Adjusting the thickness of a film with (100) faces to reach a target work function in ZrTiN (Cmmm)

At which thickness of a film with (100) faces does the work function of ZrTiN (Cmmm) reach 3.646 eV, within 0.007 eV? To answer this I ran calculations with PBEsol in the unnamed plane-wave code. Only the settings 3.5, 6.9, 10.4 and 13.9 Å can be run, and no values in between.

The starting point was 3.5 Å, where the result was 3.832 eV. With the extreme setting of the first run giving too high a result, every remaining candidate lay on a single side of it. Of these, 6.9 Å was tried next, and the calculation returned 3.642 eV. With this result the target is met within the tolerance, after two runs.